Using PBEsol in the unnamed plane-wave code, we look for the biaxial strain in the (010) plane at which SrBiIO2 (Cmcm) reaches a band gap of 2.761 eV, allowing 0.004 eV either way. Only a fixed set of settings is available for runs, namely -1, -0.5, 0, +0.5 and +1 %.

The first run, at 0 %, gives 2.781 eV.

The value is too high, but one run does not show the direction. We try +1 % next and get 2.739 eV.

Drawing a straight line through the last two results puts the target near +0.48 %. We run the closest setting, +0.5 %, and get 2.760 eV.

That lands within the tolerance, so we are done after three runs.